Which of 11 crystals of space group Amm2 has a Debye temperature of 256.69 K, within 20.00 K, is settled here by calculating the candidates one after another with SevenNet-l3i5 in SevenNet. For each candidate, the mean nearest-neighbour distance is already known from earlier calculations and is given in the following table.

| candidate | mean nearest-neighbour distance (Å) |
|---|---|
| B4SbP3 | 2.01 |
| TiV3Mn4B4 | 2.15 |
| Ba2Fe4Se3S3 | 2.39 |
| Al4SbP3 | 2.42 |
| Hf3NbO8 | 2.05 |
| Ga4SbP3 | 2.42 |
| SrCaIr2O6 | 2.11 |
| Mg5ZnAl2 | 2.97 |
| Y2AlRe2Sb | 2.76 |
| GdY5 | 3.55 |
| In4SbP3 | 2.62 |

As earlier results for crystals of space group Amm2 show, those with a larger mean nearest-neighbour distance tend to have a lower Debye temperature, which serves as a guide in choosing candidates.

With Ga4SbP3 as the first candidate, the result is 319.03 K. Too high a result points to a larger mean nearest-neighbour distance, and In4SbP3, at 2.62 Å, is calculated next, yielding 246.08 K. With this result inside the tolerance, the search among crystals ends after two runs.